There are 14 crystals that contain tellurium to choose from, and the target is a maximum zone-centre phonon frequency without LO shift of 240.49 cm⁻¹, within 8.00 cm⁻¹. Each candidate gets its own Stillinger-Weber calculation in LAMMPS 22 Jul 2025. For every candidate, the bulk modulus is known from previous calculations:

\begin{tabular}{lrr}
\hline
candidate & structure & bulk modulus (GPa) \\
\hline
Zn6Te4SeS & P3 & 76.19 \\
Cd4TeS3 & P-4m2 & 55.80 \\
Zn4Cd4Te7Se & P3m1 & 50.73 \\
Cd6TeSe3S2 & P2 & 56.25 \\
Hg8Te2Se3S3 & P3m1 & 52.56 \\
Zn5HgTe6 & Pm & 51.94 \\
Cd2TeSe & P3m1 & 47.44 \\
Zn2CdHgTe4 & R3m & 48.31 \\
Zn3Cd3TeSe3S2 & P31m & 64.75 \\
Zn2TeSe & Pm & 74.75 \\
Hg5Te2Se2S & Imm2 & 49.17 \\
Hg3TeSe2 & P3m1 & 47.45 \\
Hg5Te3Se2 & I-4m2 & 45.66 \\
ZnCd3Te4 & Pm & 45.33 \\
\hline
\end{tabular}

Guided by earlier results for crystals that contain tellurium, the search relies on the finding that those with a higher bulk modulus mostly show a higher maximum zone-centre phonon frequency without LO shift.

The first candidate is Hg5Te3Se2, and its maximum zone-centre phonon frequency without LO shift comes out as 203.76 cm⁻¹.

Since the value is below the target, Zn4Cd4Te7Se follows, its bulk modulus of 50.73 GPa being higher. It returns 286.20 cm⁻¹.

The last two points suggest, along a straight line, a bulk modulus near 47.92 GPa. Among those left, Zn2CdHgTe4 is closest at 48.31 GPa, and its result is 268.29 cm⁻¹.

Since the value is above the target, Cd2TeSe follows, its bulk modulus of 47.44 GPa being lower. It returns 241.51 cm⁻¹.

That matches the target of 240.49 cm⁻¹, so this crystal is the one sought.